We look for a crystal among 15 crystals of four elements whose Young's modulus is 216 GPa, within 10 GPa. The Young's modulus is calculated with MACE-MPA-0, using MACE 0.3.16, for one candidate after the other. The volume per atom of each candidate is known from earlier calculations and is listed below.

| candidate | structure | volume per atom (Å³) |
|---|---|---|
| Si3Ge3SnC | Cm | 19.70 |
| Hf4VCr2N7 | C2/m | 10.54 |
| Zr2NbCN2 | Cm | 12.85 |
| Co2NiPt5Si8 | Cm | 13.99 |
| ZrTiVN3 | P3m1 | 10.12 |
| Al3In2As3P2 | Cm | 24.44 |
| Na6IClO2 | P4/mmm | 20.66 |
| AlGaInN3 | Cm | 12.59 |
| LiGaNiCl6 | P-31c | 19.77 |
| Al4Te2SeS | Pm | 29.13 |
| Cr2GaAuO4 | C2/m | 12.74 |
| AlAu2BiO4 | P-3m1 | 14.63 |
| YHfFe2Co2 | Imm2 | 14.89 |
| TaVWSi6 | I4mm | 13.59 |
| BaCaAl2Ga6 | C222 | 21.89 |

In earlier results for crystals of four elements, the volume per atom and the Young's modulus mostly move in opposite directions, so a larger volume per atom points to a lower Young's modulus. This guides the choice. First, we calculate Zr2NbCN2. The result is 239 GPa. That is too high. Moving to a larger volume per atom, we take Co2NiPt5Si8, whose volume per atom is 13.99 Å³. Its result is 209 GPa. Since this is close enough to 216 GPa, we have found the crystal and stop here after two runs.